Among 13 crystals that contain germanium, we want one whose band gap comes to 2.50 eV, within 0.20 eV. Calculations run one candidate at a time with RPBE in SIESTA 5.4.2. We took structures that had already been relaxed with PBE. For every candidate, the mean atomic mass is known in advance. Here they are:

| candidate | structure | mean atomic mass (u) |
|---|---|---|
| Si3Ge3N8 | R-3m | 29.59 |
| Si9Ge | R3m | 32.54 |
| Si2GeN4 | I-42d | 26.40 |
| NiPtGe2 | Pmn2_1 | 99.76 |
| Co2AuPdGe4 | Pm | 88.97 |
| Ni2SiGe | Pmc2_1 | 54.53 |
| HfGeO4 | I4_1/a | 52.52 |
| ZrHfGe2O8 | Pm | 45.25 |
| Si3Ge2Sn | P3m1 | 58.04 |
| Si2GeO6 | C2 | 24.98 |
| Cu2GeO4 | I4_1/amd | 37.67 |
| Ge2Sn | P-6m2 | 87.99 |
| GeO2 | P3_221 | 34.88 |

In earlier results for crystals that contain germanium, the ones whose mean atomic mass is higher mostly have a band gap that is smaller, so the mean atomic mass is a useful guide here.

The search begins with Si3Ge2Sn. Its band gap is 0.00 eV.

That is too low, so a crystal with a lower mean atomic mass is next: Si2GeO6, whose mean atomic mass is 24.98 u. It gives 4.65 eV.

Drawing a straight line through the last two points, the target should sit at a mean atomic mass near 40.27 u. The closest remaining candidate is Cu2GeO4 at 37.67 u, which gives 0.00 eV.

Following a straight line through the two latest results, we aim for a mean atomic mass of about 30.85 u. That points to Si3Ge3N8 (29.59 u), which gives 2.56 eV.

This crystal meets the requirement, which finishes the search after four runs.